Which of 11 films with (100) faces that contain oxygen has an ionisation energy of 8.2 eV, within 0.2 eV? We calculate the ionisation energy one candidate at a time with HSE06@PBE in GPAW. Structural relaxation was done separately, with r2SCAN. We start from the band gap of the candidates, as found in earlier calculations.

```
candidate,crystal structure,film,band gap (eV)
MgTaNbO6(100),P-42_1m,9.5 Å,4.8
Na3BiO4(100),I-42m,13.1 Å,2.4
CsRbO2(100),Imm2,4.2 Å,2.4
ZrGeO4(100),Cmmm,13.1 Å,2.8
RbO(100),Immm,10.4 Å,2.4
ZrSiGe2O8(100),Cmmm,9.3 Å,2.7
HfO2(100),P4_2/nmc,5.3 Å,4.2
Li2GeO3(100),Cmc2_1,9.7 Å,5.6
HfSnO4(100),P2_1/m,11.3 Å,3.7
SnO2(100),Pbcn,9.5 Å,2.7
SiO2(100),I4_1/amd,3.5 Å,7.0
```

We are guided by a trend from earlier results for films with (100) faces that contain oxygen: a larger band gap mostly comes with a higher ionisation energy.

1. ZrGeO4(100) comes first, and its ionisation energy is 9.0 eV.
2. To bring the value down, the search moves to a smaller band gap and takes Na3BiO4(100) (2.4 eV), which gives 7.2 eV.
3. Since the value falls short, we try ZrSiGe2O8(100), whose band gap is larger at 2.7 eV. It gives 8.1 eV.

With this result the crystal meets the target of 8.2 eV, and we stop after three runs.